Using r2SCAN in the unnamed code, we look for the shear strain between [001] and [110] at which MgO (rock salt) reaches a minimum direct gap of 5.539 eV, allowing a deviation of 0.010 eV. The calculations can only be run at the following settings: 0, +1.8, +3.6 and +5.4 %.

The first run, at +5.4 %, gives 5.447 eV. Since the first run, made at the end of the range, gave a value that was too low, every setting that could raise it lies on the same side. We take +3.6 % next and find 5.533 eV. This is within the tolerance of the target, so the search ends here.